Among 11 crystals that contain tantalum, the one with a Drude plasma energy of 4.5 eV, within 0.1 eV, was sought. The Drude plasma energy was calculated for one candidate at a time at the r2SCAN level with the unnamed plane-wave code. All calculations were performed on geometries previously relaxed with PBEsol.

The following table lists the candidates together with their Fermi velocity, taken from earlier calculations.

| candidate | mean Fermi velocity (×10⁵ m/s) |
|---|---|
| TiTaIr2 (P4/mmm) | 4.59 |
| TaCo3 (Cu3Au type) | 3.13 |
| TaNi2 (I4/mmm) | 4.52 |
| TaSiC2 (R-3m) | 7.00 |
| TaSiB2 (R-3m) | 6.02 |
| TaW3 (Cu3Au type) | 3.62 |
| TaNbRu2 (P4/mmm) | 4.34 |
| Ta2Ag (CdI2 type) | 5.41 |
| TaSiGe2 (R-3m) | 6.39 |
| TiTaRu2 (P4/mmm) | 3.58 |
| TaSiC2 (P-4m2) | 4.24 |

The choice of the next candidate was based on earlier results for crystals that contain tantalum, according to which a higher Fermi velocity is mostly accompanied by a higher Drude plasma energy.

The calculation for TaW3, chosen as the first candidate, yielded 6.8 eV. As the value was too high, TaCo3 was taken next because of its lower Fermi velocity of 3.13 ×10⁵ m/s. A value of 4.5 eV was obtained. This crystal matches the target of 4.5 eV within the tolerance and was accordingly taken as the result of the search.